The question here is at which biaxial strain in the (001) plane the density of Fe3Co3Pt2 (P-4m2) reaches 12.190 g/cm³, within 0.010 g/cm³. We answer it with PET-OMat-S calculations in UPET. The available settings are limited to -1, -0.5, 0, +0.5 and +1 %.

The first run, at 0 %, gives 12.141 g/cm³. Our current value is too low, and stretching a crystal usually lowers its density. The search therefore moves to −0.5 %, which gives 12.192 g/cm³. This is close enough to the target, and no further runs are needed.